# Search over strain along [100] under uniaxial stress for a chosen mean nearest-neighbour distance of Pd2Rh (C2/m)

This search determined the strain along [100] under uniaxial stress at which the mean nearest-neighbour distance of Pd2Rh (C2/m) equalled 2.6842 Å within 0.0006 Å, using PET-MAD-S 1.6 in UPET 0.3.1. Only the settings -2.25, -1.5, -0.75 and 0 % were open to calculation.

The first run, at 0 %, gave 2.6876 Å.
It was known that stretching a crystal usually moves its atoms apart. As the value was too high, -0.75 % was chosen next, and it gave 2.6840 Å.
The result lay within the tolerance around the target of 2.6842 Å, so no further run was made.
By interpolation between the runs, a result of exactly 2.6842 Å would correspond to about -0.708 %.